This search aimed to find the biaxial strain in the (001) plane that brings the strain normal to the plane of LiGaSeS (I2_12_12_1) to 1.20 %, within 0.30 %. All runs used CHGNet 0.3.0 in the chgnet package. Only the settings -1.5, -0.75, +0.75 and +1.5 % were available for the runs.

At +1.5 %, the first calculation gave −2.28 %.
Because a crystal that is stretched in a plane usually gets thinner across it and the last result was too low, the next setting followed directly: +0.75 %. Its run gave −1.22 %.
Drawing a straight line through the last two results put the target near −0.96 %. The closest setting we could use was −0.75 %. It gave 1.31 %.
This was within the tolerance, so the search ended after three runs.